We search for the biaxial strain in the (010) plane that gives W3MoTe8 (Imm2) a mean nearest-neighbour distance of 2.735 Å within 0.001 Å. The mean nearest-neighbour distance is calculated with rev-vdW-DF2 in VASP. Only the settings -2, -1, 0, +1 and +2 % are available for calculation.

The first run, at -2 %, gives 2.723 Å.

The search has so far given a value that is too low. We used the fact that stretching a crystal usually moves its atoms apart to choose the next setting. That setting is 0 %. The result is 2.735 Å.

With 2.735 Å, the run at 0 % meets the target of 2.735 Å. The search used two runs.